# Screening of films with (110) faces that contain cobalt for a wanted surface energy

A surface energy of 1.037 J/m², to within 0.060 J/m², is the aim of a search among 11 films with (110) faces that contain cobalt. Candidates are calculated one at a time with PET-OMat-S in UPET.

The mean nearest-neighbour distance of each candidate is known from earlier calculations and is listed below.

| candidate | crystal structure | film | mean nearest-neighbour distance (Å) |
|---|---|---|---|
| Fe2Co(110) | Cmme | 4.6 Å | 2.3852 |
| FeCoB(110) | Fmmm | 7.2 Å | 2.0234 |
| La2Co3(110) | Cmce | 6.4 Å | 2.4278 |
| ZrCoBi(110) | half-Heusler | 11.0 Å | 2.5873 |
| Ti3Co2NiSi3(110) | Amm2 | 7.0 Å | 2.3343 |
| Fe2CoAu(110) | Pmmm | 4.3 Å | 2.4532 |
| MnCoNi2(110) | Pmmm | 4.1 Å | 2.4179 |
| InCo(110) | CsCl type | 4.3 Å | 2.6747 |
| Fe3CoNiPt(110) | P4mm | 3.7 Å | 2.4423 |
| CoRuSi2(110) | P4/mmm | 6.2 Å | 2.4067 |
| Fe2CoPt(110) | Pmmm | 4.2 Å | 2.4257 |

For films with (110) faces that contain cobalt, a larger mean nearest-neighbour distance has mostly been found together with a lower surface energy. The next candidate is chosen on this basis.

As the first candidate, ZrCoBi(110) is calculated, and its surface energy comes out as 1.373 J/m². The value lies above the target. The next candidate, InCo(110), has a larger mean nearest-neighbour distance (2.6747 Å) and yields 1.004 J/m². The target value of 1.037 J/m² is reached with this crystal, after two runs in total.